For TaNbAl2O8 (Cm) we ask which biaxial strain in the (001) plane gives a mean nearest-neighbour distance of 1.861 Å within 0.001 Å. The answer comes from a series of MACE-MPA-0+D3(BJ) calculations carried out in MACE. Only -1.5, -0.75, 0, +0.75 and +1.5 % can be chosen as settings for a run.

At 0 %, the starting point, the result is 1.877 Å. The current value is too high, and since stretching a crystal usually moves its atoms apart, we choose -1.5 % for the next run. It yields 1.861 Å. That is within the tolerance, and the search ends here.